GaInO3 (R-3): finding the strain along [11-20] under uniaxial stress that gives the wanted volume per atom

We look for the strain along [11-20] under uniaxial stress at which the volume per atom of GaInO3 (R-3) reaches 11.485 Å³, within 0.007 Å³, and answer this with PBE calculations in VASP. We restrict the search to -4.5, -3, -1.5 and 0 %, since the setup allows runs at these settings only.

The first run, at 0 %, gives 11.627 Å³. The current value is too high, and stretching a crystal usually gives it more volume. The next run therefore uses −1.5 % and returns 11.572 Å³. Drawing a straight line through the last two results, we expect the target at about −3.9 %. The closest setting we can use is −4.5 %, which gives 11.481 Å³. That meets the tolerance, and the search for 11.485 Å³ ends here.